# Locating the biaxial strain in the (001) plane that yields the required maximum zone-centre phonon frequency without LO shift in HfSiO4 (Cmmm)

This entry records a search for the biaxial strain in the (001) plane that brings the maximum zone-centre phonon frequency without LO shift of HfSiO4 (Cmmm) to 903.07 cm⁻¹, with a tolerance of 4.00 cm⁻¹. Each run uses PET-MAD-S 1.6 in UPET 0.3.1. Calculations are available only at -1.2, 0, +1.2 and +2.4 %.

The initial calculation, at 0 %, returns 877.42 cm⁻¹. As the result is too low and the direction is not yet known, a further run is made at -1.2 %. This gives 905.04 cm⁻¹. The result is within the tolerance, and no further runs are needed.